# Search over biaxial strain in the (001) plane for a target band gap of Ba3ZrTi2O9 (Pmm2)

We look for the biaxial strain in the (001) plane that brings the band gap of Ba3ZrTi2O9 (Pmm2) to 2.023 eV, to within 0.007 eV, with LDA calculations run in SIESTA. All crystal structures had been relaxed with r2SCAN before these calculations. Calculations are limited to the settings 0, +1.2, +2.4 and +3.6 %.

A first calculation at +1.2 % yields 2.004 eV. Since one run cannot tell which way raises the value, the next run is at 0 %, giving 2.039 eV. The search ends without a match. 0 % and +1.2 % are adjacent settings whose results bracket 2.023 eV, but neither is within the tolerance. Closest: 0 %, giving 2.039 eV. A straight line between the two reaches the target near +0.5 %.